To find the crystal among 15 crystals of space group R3m whose minimum direct gap is 2.203 eV, within 0.080 eV, the candidates were calculated one by one with CP2K at the rev-vdW-DF2 level. The crystal structures used here had already been relaxed with PBEsol before these calculations were carried out.

Each candidate is listed below together with its mean atomic mass, which was known in advance.

| candidate | mean atomic mass (u) |
|---|---|
| CdPb3Te2Se2 | 143.4 |
| Al2AsP | 40.0 |
| Y2Sc2InN5 | 45.3 |
| Zn3CdHgS5 | 66.9 |
| Sc2AlGa2N5 | 32.6 |
| ZrSn2N4 | 55.0 |
| CaScTlN2 | 63.5 |
| Cd2SeS | 84.0 |
| Zn5Cd2Te6S | 96.4 |
| Zn3Hg2S5 | 75.8 |
| ZrSi2N4 | 29.1 |
| Y2Sc2GaN5 | 40.7 |
| Cs2GeSnI6 | 121.9 |
| Mg2Zn5Te6S | 83.8 |
| ZnCdSeS | 72.2 |

The choice of candidates was guided by earlier results for crystals of space group R3m, which show that those with a higher mean atomic mass mostly have a smaller minimum direct gap.

The search begins with Y2Sc2GaN5, for which the calculation gives 1.097 eV.

Since the result is too low, I chose a crystal with a lower mean atomic mass next, namely ZrSi2N4 (29.1 u), and it gives 2.215 eV.

Since this result lies within the tolerance, this crystal is the one being looked for, and the search was complete after two runs.